Selection by minimum direct gap from crystals that contain silver

Which of 14 crystals that contain silver has a minimum direct gap of 2.35 eV, within 0.08 eV? Minimum direct gap is calculated for one candidate at a time with r2SCAN in VASP 6.6.1.

Earlier calculations give the following formation energy for each candidate.

\begin{tabular}{lr}
\hline
candidate & formation energy (eV/atom) \\
\hline
Rb2AgSbBr6 (Fm-3m) & -1.30 \\
AgPbI3 (Cmcm) & -0.63 \\
Ag3NO4 (P-43n) & -0.07 \\
La3AgSiS7 (P6\_3) & -1.88 \\
AlTlAg2S4 (I-4) & -0.57 \\
MgAg2SiTe4 (I-4) & -0.34 \\
GaAgHg2S4 (Pmn2\_1) & -0.41 \\
NbAgN2 (R-3m) & -0.37 \\
GaAgTe2 (I-42d) & -0.34 \\
TiAlAgTe4 (I-4) & -0.48 \\
Ag2S (P4\_32\_12) & -0.11 \\
BaAg2O2 (P-3m1) & -1.09 \\
NbVAg2O6 (Fm-3m) & -1.90 \\
ScAgF4 (R-3m) & -3.19 \\
\hline
\end{tabular}

For crystals that contain silver, earlier results indicate that the minimum direct gap is mostly smaller where the formation energy is higher. Candidates are selected accordingly. Rb2AgSbBr6 is calculated first. Result: 2.20 eV. This is too low, so a crystal with a lower formation energy is next: La3AgSiS7, with -1.88 eV/atom. It gives 2.40 eV. This is the crystal being searched for, and the search ends.